At which biaxial strain in the (001) plane does the volume per atom of SnPbO3 (Amm2) reach 13.20 Å³, within 0.03 Å³? PBEsol calculations in VASP 6.6.1 are used to find out. The accessible settings are limited to -3.6, -2.4, -1.2 and 0 %.

At 0 %, the first calculation yields 13.80 Å³. Because stretching a crystal usually gives it more volume, a value that is too high points to -2.4 % as the next setting. That run gives 13.41 Å³. The last two runs, joined by a straight line, point to about -3.7 %. At -3.6 %, the nearest setting available, the result is 13.22 Å³. That matches the target of 13.20 Å³ within the tolerance, and the search stops here.